One of 15 crystals of space group C2/m is to be found whose effective electron mass is 1.12 mₑ, to within 0.04 mₑ. rev-vdW-DF2 calculations in VASP 6.6.1 treat one candidate at a time. Each candidate's band gap, as found in earlier calculations, is given in the table.

```json
[
  {"candidate": "Hf2PtS6", "band gap (eV)": 1.03},
  {"candidate": "GeSnCl4", "band gap (eV)": 2.31},
  {"candidate": "Ba2Cu2O3", "band gap (eV)": 1.79},
  {"candidate": "BiBr", "band gap (eV)": 0.48},
  {"candidate": "GeSnBi4Te8", "band gap (eV)": 0.40},
  {"candidate": "PtSnS4", "band gap (eV)": 0.69},
  {"candidate": "Zn3Bi2S2Cl8", "band gap (eV)": 2.63},
  {"candidate": "CrCl3", "band gap (eV)": 1.53},
  {"candidate": "Mg3Bi2S2Cl8", "band gap (eV)": 1.83},
  {"candidate": "InCuCl4", "band gap (eV)": 0.46},
  {"candidate": "Cd3Bi2S2Cl8", "band gap (eV)": 2.65},
  {"candidate": "B2SbN3", "band gap (eV)": 0.65},
  {"candidate": "SnPO3", "band gap (eV)": 1.90},
  {"candidate": "GaB3N4", "band gap (eV)": 1.51},
  {"candidate": "In2TeSe", "band gap (eV)": 0.41}
]
```

Guide: among crystals of space group C2/m, earlier results link a larger band gap with a larger effective electron mass in most cases. First candidate: CrCl3, with 1.93 mₑ. Since the value is too high, the next candidate has a smaller band gap: GeSnBi4Te8, with 0.40 eV. Result: 0.12 mₑ. The last two results give a linear estimate of about 1.02 eV for the band gap. Among the rest, Hf2PtS6 (1.03 eV) is nearest. It gives 1.13 mₑ. This is the crystal sought, and the search stops here after three runs.